### Searching over the biaxial strain in the (100) plane for a wanted band gap of TaNbO5 (P2/m)

This search concerns TaNbO5 (P2/m). We want its band gap to come to 2.738 eV, within 0.005 eV, by choosing the biaxial strain in the (100) plane. Each setting is calculated with PBEsol in Quantum ESPRESSO 7.5. Settings in between cannot be run. The allowed settings are -1.5, -1, -0.5 and 0 %.

We start at -0.5 %. The result is 2.722 eV. This value is too low. One run does not show which way to go. So we make a second run at -1 %. It gives 2.748 eV. The target, 2.738 eV, falls between the results for -1 % and -0.5 %. No setting lies between these two. Neither result is close enough. The best available is -1 %, which gives 2.748 eV. Linear interpolation puts the target at about -0.81 %.